Matching a set effective hole mass within a group of crystals of space group P2_1/c

Goal: an effective hole mass of 1.99 mₑ ± 0.07 mₑ among 8 crystals of space group P2_1/c. Candidates are calculated one by one (r2SCAN, the unnamed code).

Earlier calculations give the band gap of each candidate:

| candidate | band gap (eV) |
|---|---|
| SrSnS2 | 1.55 |
| ZrGeO4 | 3.20 |
| ScAl2GaO6 | 3.55 |
| TiSiO4 | 1.91 |
| HfGeO4 | 3.33 |
| HgP4 | 0.83 |
| MgInPO5 | 3.54 |
| ZrHfO4 | 4.28 |

Guide: for crystals of space group P2_1/c, earlier results show a larger effective hole mass mostly where the band gap is larger.

First: ScAl2GaO6, giving 1.46 mₑ. Too low. Next is ZrHfO4, whose band gap is larger (4.28 eV). Result: 2.01 mₑ. This crystal is therefore the answer, found after two runs.